Using VASP 6.6.1 with PBE, we calculate the volume per atom of 10 crystals of space group Imm2 that contain copper, one at a time, until one reaches 13.3 Å³ within 0.3 Å³. The candidates and their known mean atomic mass are as follows.

```
candidate  mean atomic mass (u)
CdCuSn2O4                 59.67
GdZnCu                    95.39
ZnCdCuO3                  48.22
BaSrCuO3                  56.08
YZnCu                     72.61
Al2NiCu                   44.05
KInCuS3                   52.27
Zn6CuO7                   40.56
KCu2AuO2                  65.86
LaZnCu                    89.28
```

Since earlier results for crystals of space group Imm2 that contain copper mostly pair a higher mean atomic mass with a larger volume per atom, we choose candidates accordingly.

Our first calculation, for LaZnCu, yields 21.5 Å³. The value is above the target. The next candidate should have a lower mean atomic mass. ZnCdCuO3 has 48.22 u, and it gives 13.2 Å³. That matches the target of 13.3 Å³, so this is the crystal sought.